We want to know at which strain along [010] under uniaxial stress the mean nearest-neighbour distance of Ta2O5 (Pmmn) comes to 1.8965 Å, allowing 0.0007 Å either way. r2SCAN calculations in the unnamed plane-wave code will tell us. The settings you can choose from are -2.25, -1.5, -0.75 and 0 %, and nothing in between can be run.

At 0 %, the first calculation gives 1.9011 Å.

The current value is too high. We know that stretching a crystal usually moves its atoms apart. That points to -1.5 % as the next setting, and it gives 1.8920 Å.

A linear estimate based on the last two runs points to about -0.76 %. We take the nearest available setting, -0.75 %, which gives 1.8965 Å.

We are within the tolerance now, so the search stops here after three runs.